The question addressed here is at which share of Fe replaced by Cr the net spin moment per atom of Fe2CoO4 (spinel) comes to 0.7 μB within 0.1 μB. Calculations with PBE in VASP provide the answer. Runs can be carried out at 0, 25, 50, 75 and 100 %, and at no other setting.

The search begins at 50 %, where the result is 1.0 μB. The result lies above the target. Since one run alone does not indicate the direction, a second run follows at 100 %, giving 1.3 μB. The last step moved in the wrong direction, so the next run is made on the other side, at 0 %. It gives 0.7 μB. With the result inside the tolerance, the search is complete after three runs.